The question here is at which strain along [1-100] under uniaxial stress the density of NbN (WC type) reaches 8.02 g/cm³, within 0.01 g/cm³. I answered it with PBE calculations in CP2K 2026.2. I could run the calculations only at the following settings: 0, +1, +2 and +3 %.

I began at 0 %, which gave 8.11 g/cm³. It is known that stretching a crystal usually lowers its density. Because the current value was too high, this pointed to +2 % as the next setting, and the run there gave 8.02 g/cm³. This is within the tolerance, so the search ended there after two runs.